Which strain along [0001] under uniaxial stress gives LaInO3 (R-3c) the right uniaxial stress

At which strain along [0001] under uniaxial stress does LaInO3 (R-3c) reach a uniaxial stress of 1.323 GPa, within 0.300 GPa? We answer that by running PBEsol calculations in Quantum ESPRESSO 7.5. We can only run it at -2, -1, +1 and +2 %, so those are the settings to pick from.

The first run, at -2 %, gives -3.170 GPa. The value so far is too low, and we know that more stretching needs more tensile stress. That points us to -1 %, which gives -1.553 GPa. From a straight line through the last two runs, the target should be around +0.8 %. We run at +1 %, the nearest available setting, and get 1.473 GPa. This result meets the target within the tolerance, and with three runs made, we're finished.